## Search among films with (110) faces that contain nickel for a specified maximum atomic spin moment

Among 16 films with (110) faces that contain nickel, a crystal with a maximum atomic spin moment of 3.55 μB (tolerance 0.10 μB) is sought. Candidates are calculated one after the other with PBE using GPAW.

For each candidate, the density of states near the Fermi level from earlier calculations is given in the table below.

```
candidate,crystal structure,film,DOS within 0.2 eV of the Fermi level (states/eV per atom)
FeCoNi2(110),Pmm2,6.1 Å,1.083
NiCu(110),CsCl type,4.0 Å,1.512
FeNiPt2(110),P4/mmm,7.7 Å,1.326
NiMoSi(110),half-Heusler,7.9 Å,1.073
Al5Fe2Ni7(110),–,"14 Å, Fe at the surface",0.655
Fe2CoNiB2(110),Fmm2,7.2 Å,0.782
MnFeNi2(110),Pmmm,8.3 Å,0.695
MnNi(110),CsCl type,4.1 Å,0.640
FeNiPtMo(110),P4mm,7.6 Å,0.925
FeNi3B2(110),Fmm2,5.4 Å,0.864
CoNiPt2(110),Pmmm,8.7 Å,1.266
NiAu2Pd(110),P4/mmm,6.2 Å,1.280
Fe3Co2Ni(110),P4/mmm,4.1 Å,0.670
CoNiCu(110),I4mm,8.8 Å,1.049
Al2CoNi(110),P4/mmm,4.1 Å,0.808
Co2NiIr(110),Pmmm,6.3 Å,1.430
```

For films with (110) faces that contain nickel, a smaller maximum atomic spin moment has mostly been found together with a higher density of states near the Fermi level in earlier results, and candidates are chosen on this basis.

1. A first calculation is made for Fe2CoNiB2(110), giving 2.71 μB.
2. Since the result is too low, a lower density of states near the Fermi level is required. The candidate MnNi(110) (0.640 states/eV per atom) gives 3.60 μB.

The crystal looked for is thus identified, its result matching the target of 3.55 μB.